This search covers 13 films with (001) faces that contain oxygen. The goal is an ionisation energy of 4.5 eV within 0.2 eV, and candidates are calculated one after another using HSEsol in VASP 6.6.1. Structural relaxation was done separately, with PBE, ahead of the calculations reported here.

For each candidate we already have the band gap from previous calculations, as listed here:

| candidate | crystal structure | film | band gap (eV) |
|---|---|---|---|
| TiO2(001) | P4_2/mnm | 5.9 Å | 4.210 |
| SiO2(001) | P4_12_12 | 7.1 Å | 5.234 |
| Sr3Mn2O5(001) | – | 13 Å, Mn at the surface | 1.970 |
| SnO2(001) | rutile | 6.5 Å | 2.225 |
| ZrTiO4(001) | P2/c | 7.7 Å | 3.986 |
| SiGeO4(001) | P2_1/c | 7.1 Å | 4.871 |
| MgO(001) | rock salt | 4.2 Å | 4.724 |
| SrO(001) | – | 13 Å, Sr at the surface | 3.546 |
| Ba2Sr3O5(001) | – | 13 Å, Ba at the surface | 2.174 |
| HfO2(001) | rutile | 4.8 Å | 3.955 |
| Sr3Ca2O5(001) | – | 13 Å, Ca at the surface | 4.047 |
| MgGeO3(001) | C2/c | 10.3 Å | 3.749 |
| BaMgAg2O4(001) | – | 9 Å, Mg at the surface | 1.891 |

In earlier results for films with (001) faces that contain oxygen, candidates with a larger band gap mostly showed a higher ionisation energy. That trend guides the selection here.

We start with Ba2Sr3O5(001). It gives 3.2 eV. The result falls short, so we pick SrO(001), with a larger band gap of 3.546 eV. Its result is 4.6 eV. That result is within the tolerance, so this crystal is the one sought.